For ZrTiO4 (Pmn2_1) we ask which biaxial strain in the (001) plane gives a mean nearest-neighbour distance of 1.890 Å within 0.001 Å. The answer comes from a series of PBEsol calculations carried out in GPAW 26.7.0. Our choice is restricted to -2, -1, 0, +1 and +2 %, because these are the only settings at which a run can be done.

We begin with 0 %, which gives 1.885 Å. The value so far is too low. Since stretching a crystal usually moves its atoms apart, the next run uses +2 %, which gives 1.889 Å. Since this lies within the tolerance, we stop here.